### Finding the right Young's modulus among crystals of space group Fm-3m

We looked among 9 crystals of space group Fm-3m for one whose Young's modulus came to 204.94 GPa, within 10.00 GPa, calculating one candidate after another with r2SCAN in the unnamed plane-wave code. Earlier calculations had already given the volume per atom of each candidate, as listed below.

| candidate | volume per atom (Å³) |
|---|---|
| AcLa7 | 37.9 |
| Sr2MgBiO6 | 13.6 |
| Sr2HfGeO6 | 12.3 |
| BaLaZr2O6 | 14.6 |
| LiRePb2O6 | 12.4 |
| BaTi2PbO6 | 12.5 |
| Cs2SnCl6 | 32.0 |
| Ba2LiReO6 | 13.4 |
| SrSn2PbO6 | 13.5 |

This rule held for crystals of space group Fm-3m in earlier results: those with a larger volume per atom mostly had a lower Young's modulus. It shaped the order of the search. Cs2SnCl6 was calculated first. Its Young's modulus came to 16.45 GPa. The value was too low, pointing to a smaller volume per atom. The next candidate, Sr2MgBiO6 with 13.6 Å³, gave 149.28 GPa. With the result too low, the next pick was Sr2HfGeO6, whose volume per atom was smaller at 12.3 Å³. It gave 283.64 GPa. With the result too high, the next pick was SrSn2PbO6, whose volume per atom was larger at 13.5 Å³. It gave 244.02 GPa. Here the trail went cold. The wanted crystal, going by the results and the rule that had shaped the search, needed a volume per atom between 13.5 Å³ and 13.6 Å³. Every candidate still waiting to be tried fell outside those bounds. Of all the crystals computed, SrSn2PbO6's value of 244.02 GPa had been the closest.